To identify which of 8 crystals that contain carbon had a density of states near the Fermi level of 0.41 states/eV per atom within 0.01 states/eV per atom, the candidates were calculated individually with r2SCAN in GPAW. These calculations were performed on structures relaxed in advance with LDA.

For all candidates, the mean atomic mass was available beforehand. The values are listed below.

```
candidate  structure  mean atomic mass (u)
Na2Hg2TeC      P-6m2                 97.80
TaNbC2        P4/mmm                 74.47
Ge7C              R3                 65.05
Na2Hg2SeC      P-6m2                 89.69
GeSn4C          Imm2                 93.25
Si2GeC           R3m                 35.20
WC            P6_3mc                 97.93
GeSn2C           R3m                 80.52
```

Among crystals that contain carbon, a higher mean atomic mass had been found mostly to go with a higher density of states near the Fermi level in earlier results. The search made use of this trend.

1. For GeSn4C, the first candidate, the calculated density of states near the Fermi level was 0.29 states/eV per atom.
2. To raise the result, a candidate with a higher mean atomic mass was selected, namely WC (97.93 u). It gave 0.42 states/eV per atom.

At 0.42 states/eV per atom, the result for WC met the target of 0.41 states/eV per atom. In total, two runs had been made.